For Si2GeC (Cm), which biaxial strain in the (010) plane gives a volume per atom of 15.396 Å³, to within 0.030 Å³? Calculations with PBEsol, run in CP2K 2026.2, will tell us. Calculations are possible at -2, -1, 0, +1 and +2 %, but not at any setting in between.

The first run, at 0 %, gives 15.240 Å³. Our value is too low. It is known that stretching a crystal usually gives it more volume, so the search continues with +2 %. This gives 15.564 Å³.

A straight line through the last two runs reaches the target at about +1.0 %. The nearest available setting is +1 %, which gives 15.389 Å³. As this falls within the tolerance, we stop the search, having made three runs in total.